Using rev-vdW-DF2 in CP2K, runs on RuMo (WC type) are made at several values of pressure until the density comes to 11.391 g/cm³, within 0.010 g/cm³. Calculations could be carried out only at the following settings: 0, 2.5, 5 and 7.5 GPa.

At 2.5 GPa, the result was 11.209 g/cm³.
The present result is too low, and because pressure raises the density, the appropriate side of the range is clear. The next run, at 7.5 GPa, returned 11.393 g/cm³.
This result falls within the accepted tolerance around the target of 11.391 g/cm³. No further setting was tested.